**A search among boron-doped crystals that contain carbon for a wanted value of substitution energy**

To find a substitution energy of 2.08 eV, within 0.07 eV, among 10 boron-doped crystals that contain carbon, I ran LDA calculations in VASP for one candidate after another. The change in volume per atom of each candidate is known from earlier calculations and is listed below.

| candidate | crystal structure | defect | change in volume (%) |
|---|---|---|---|
| HfTaC2 | P4/mmm | B-doped, cell of 32 atoms | 0.576 |
| TaNbCN | R3m | B-doped, cell of 28 atoms | 0.492 |
| Hf3CN2 | P-3m1 | B-doped, cell of 24 atoms | 0.964 |
| TaNb2CN2 | C2 | B-doped, +2.4% biaxial strain in the (100) plane, cell of 24 atoms | 0.311 |
| TiNb3Al2C2 | P3m1 | B-doped, cell of 32 atoms | 0.572 |
| Si4SnC5 | P3m1 | B-doped, cell of 40 atoms | 0.985 |
| Ti2Nb2CN3 | I4/mmm | B-doped, cell of 32 atoms | 0.875 |
| Ti2CN | R-3m | B-doped, cell of 28 atoms | 0.750 |
| WMoC2 | P-3m1 | B-doped, cell of 36 atoms | 0.529 |
| SiC | R3m | B-doped, cell of 40 atoms | 1.063 |

Earlier results for boron-doped crystals that contain carbon show that those with a larger change in volume per atom mostly also have a higher substitution energy, and this is used to guide the choice of candidates.

The calculation for B-doped TaNbCN, the first candidate, gives 0.17 eV.

That is too low, so the next candidate should have a larger change in volume per atom: B-doped Si4SnC5, at 0.985 %. It gave 1.71 eV.

Too low, so B-doped SiC was next, as its change in volume per atom of 1.063 % is larger. The result was 2.07 eV.

This is the crystal in question, and the search ends after three runs.